We want the biaxial strain in the (0001) plane that brings the strain normal to the plane of MnFe5 (P-3m1) to −0.5 %, allowing 0.1 % either way. Calculations with PBEsol in VASP settle this. The workflow supports runs at -1.5, -0.75, +0.75 and +1.5 % and at no other settings.

At −1.5 %, the first run gives 1.1 %. So far the result is too high. We know that a crystal that is stretched in a plane usually gets thinner across it, and that points the search toward −0.75 %. The run with −0.75 % gave 0.5 %. The linear estimate from the last two runs is about +0.50 %. The nearest setting we can use is +0.75 %, and it gives −0.5 %. That is within the tolerance, so the search stops here.